Which of 13 crystals that contain oxygen has a density of 3.759 g/cm³, within 0.100 g/cm³? The density is calculated with SCAN in VASP, one candidate at a time. Known mean atomic masses of the candidates:

```
candidate   structure  mean atomic mass (u)
BaSrHfSnO6      F-43m                  61.8
Ba2HfO4        I4/mmm                  73.9
BaHf2PbO6      P4/mmm                  79.8
YAlO3             R32                  32.8
SnSiO4         Pmn2_1                  35.1
CdO          wurtzite                  64.2
Sr2ScTaO6        Pmm2                  49.7
Cs2O             Pnnm                  93.9
MnCO3            R-3c                  23.0
SiGeSn2O8        Immm                  38.8
BaSrZr2O6        Amm2                  50.3
CaTiO3           P4mm                  27.2
V2MoO8           Cmm2                  29.6
```

Among crystals that contain oxygen, earlier results indicate that a higher mean atomic mass mostly goes with a higher density. The choice of candidates was guided by this. The first candidate is BaSrHfSnO6. Its density comes out as 7.417 g/cm³. To bring the value down, MnCO3 is calculated (mean atomic mass 23.0 u, lower): 3.766 g/cm³. This crystal is the one sought, and the search ends here.